This section looks for a mean nearest-neighbour distance of 1.989 Å, within 0.020 Å, among 10 crystals of space group P3m1. We compute the mean nearest-neighbour distance of each candidate separately, with r2SCAN+D4 in the unnamed plane-wave code.

For all candidates, the mean atomic mass is known in advance. It is given below.

| candidate | mean atomic mass (u) |
|---|---|
| Ga5InN6 | 45.6 |
| ZnCdO2 | 52.4 |
| In6AsPN4 | 70.9 |
| GaAlP2 | 39.7 |
| NaInBr4 | 76.2 |
| ZnHgO2 | 74.5 |
| Al6AsPN4 | 27.0 |
| Ga3InS4 | 56.5 |
| Ga6AsPN4 | 48.4 |
| Li2Ga2Se3S | 52.8 |

The choice follows a trend seen in earlier results for crystals of space group P3m1. Those with a higher mean atomic mass mostly have a larger mean nearest-neighbour distance.

For GaAlP2, the first candidate, the mean nearest-neighbour distance is 2.356 Å. This lies above the target. We therefore try Al6AsPN4, whose mean atomic mass is lower, at 27.0 u. Its result is 1.981 Å. This meets the target of 1.989 Å, so the search ends here.